This search finds the biaxial strain in the (0001) plane for which Nb2Mo2Se3S5 (P3m1) reaches a density of 5.49 g/cm³, with a tolerance of 0.01 g/cm³. Runs use PBE+D3(BJ) in VASP. Runs are possible only at 0, +0.8, +1.6 and +2.4 %.

The first run, at 0 %, gives 5.69 g/cm³. The current value is too high, and stretching a crystal usually lowers its density. The search therefore moves to +1.6 %. The result there is 5.54 g/cm³.

From a straight line through the last two points, the target lies near +2.13 %. At +2.4 %, the nearest setting, the result is 5.47 g/cm³. Look at +1.6 % and +2.4 %. No other setting lies between them. The target of 5.49 g/cm³ falls between their results. But both results miss the tolerance. So the search ends with +2.4 % as the closest, at 5.47 g/cm³. Drawing a straight line between the two results gives about +2.17 %.